### The pressure at which AlPt (P2_13) reaches a chosen lattice parameter a

Using r2SCAN in the unnamed code, we calculate the lattice parameter a of AlPt (P2_13) at several values of the pressure until it reaches 4.8779 Å, within 0.0020 Å. Here the available settings are 0, 1.5, 3 and 6 GPa, and results exist for no others.

A first calculation at 6 GPa yields 4.8335 Å. As the value we have is too low, we use the fact that pressure usually shortens the lattice parameters to decide where to go next. This points to 3 GPa, for which the calculation gives 4.8551 Å.

Taking the last two runs as points on a straight line puts the target at roughly −0.2 GPa. Running at 0 GPa, as near to that as the settings allow, gives 4.8781 Å. Since this lies within the tolerance of the target value, we stop here, having made three runs in total.